Finding a crystal with a given Young's modulus among crystals that contain aluminium

Among 16 crystals that contain aluminium, we look for one with a Young's modulus of 64.0 GPa, within 10.0 GPa. The Young's modulus is calculated for one candidate at a time with MACE-MPA-0 in MACE.

For each of the candidates, the formation energy is known from previous calculations:

```
candidate     structure  formation energy (eV/atom)
TaNbAl4            Imma                      -0.291
Al2B3Sb5             C2                       0.252
GaAlSb2           F-43m                      -0.168
Al2Ga2InAs4P         Cm                      -0.386
NbAl2Ni         Heusler                      -0.174
Al2Co3Pt3          Fmmm                      -0.475
AlGa               Aem2                       0.074
MgAl4CuO8         F-43m                      -2.781
Cs2AlAuI6        P4/mmm                      -0.986
YSc2AlN4            R3m                      -1.620
LaYAl2O6           Imm2                      -3.444
Al4Ga3Tl           R-3m                       0.146
YSc2Al3N6            Cm                      -1.376
TiAlCo6          P4/mmm                      -0.238
Al3Pd2Pt2Ge          P1                      -0.841
AlNO4               I-4                      -1.169
```

Among crystals that contain aluminium, a higher formation energy has mostly gone together with a lower Young's modulus in earlier results, and the search makes use of this. First in line is Al4Ga3Tl, with a result of 26.0 GPa. To bring the value up toward the target, we take TiAlCo6, with a lower formation energy of -0.238 eV/atom. Its result is 149.9 GPa. A linear estimate from the two latest results suggests a formation energy of roughly 0.028 eV/atom. Among those not yet tried, AlGa is nearest, with 0.074 eV/atom. Its result is 43.5 GPa. A straight line through the last two results puts the target at a formation energy of about 0.014 eV/atom. Of the candidates left, GaAlSb2 comes nearest (-0.168 eV/atom), and it gives 66.1 GPa. The value now falls within the accepted range around the target, so this is the crystal the search was after.